### Search for the share of Os replaced by Ru that gives TiOs (CsCl type) a target entropy at 298 K

The question is at which share of Os replaced by Ru the entropy at 298 K of TiOs (CsCl type) reaches 28.8 J/(K·mol of atoms), within 0.1 J/(K·mol of atoms). Calculations with PET-OMAD-S in UPET answer it. No runs can be made at settings other than 0, 33.3, 66.7 and 100 %.

The first run is made at 100 %. It gives 26.8 J/(K·mol of atoms). The first run used a setting at one end of the range. Its result was too low. Only settings on one side now remain. The next run uses 33.3 %. It gives 28.1 J/(K·mol of atoms).

The last change helped but fell short. The next setting, 0 %, lies further in the same direction. It gives 28.8 J/(K·mol of atoms). This value is within the tolerance around the target of 28.8 J/(K·mol of atoms). The search is complete after three runs.